Screening of crystals that contain gallium by band gap

Which of 15 crystals that contain gallium has a band gap of 1.03 eV, within 0.07 eV? Candidates were calculated one at a time with PBE+D4 in VASP. The candidates, with their mean atomic mass as already known:

| candidate | mean atomic mass (u) |
|---|---|
| GaAlN2 (Pmc2_1) | 31.18 |
| GaSe (rock salt) | 74.35 |
| Ga3InS4 (P3m1) | 56.53 |
| Ga3InSe4 (P3m1) | 79.98 |
| GaInS2 (R3m) | 62.17 |
| Ga3BAs4 (P-43m) | 64.96 |
| Ga2In2SbP3 (Amm2) | 72.97 |
| GaAlAs2 (Pmc2_1) | 61.64 |
| GaS (P6_3/mmc) | 50.89 |
| Ga3InTe4 (P3m1) | 104.30 |
| AlGaIn2O6 (P-6m2) | 42.23 |
| AlGa4SbAs4 (Imm2) | 72.73 |
| Ga2AsP (P3m1) | 61.34 |
| GaTe (P6_3/mmc) | 98.66 |
| GaSe (R3m) | 74.35 |

The candidates were ordered using earlier results for crystals that contain gallium: in those, a higher mean atomic mass mostly meant a smaller band gap. The search began with GaSe (R3m), which gave 0.77 eV. Too low, so the search moved to a lower mean atomic mass, choosing Ga3BAs4 at 64.96 u. It gave 0.60 eV. With Ga3BAs4, the result moved away from the target despite its mean atomic mass. The rule of thumb did not hold here, and the search went on. Being too low, the result pointed to a lower mean atomic mass. Ga3InS4 (56.53 u) was calculated next and gave 1.28 eV. From the last two results, a linear estimate placed the target near a mean atomic mass of 59.63 u. The candidate closest to this, Ga2AsP with 61.34 u, gave 1.01 eV. The crystal sought had been found, after four runs.